The target is a density of 10.987 g/cm³ ± 0.009 g/cm³ for OsSb2 (Pnnm). The strain along [100] under uniaxial stress is varied and each setting is evaluated with r2SCAN in VASP. Calculations are available only at the following settings: -2, -1, 0, +1 and +2 %.

The search starts at +1 %, giving 11.034 g/cm³.

The current value is too high. Since stretching a crystal usually lowers its density, the next run uses +2 % and gives 10.988 g/cm³. The target of 10.987 g/cm³ is thus reached within tolerance after two runs.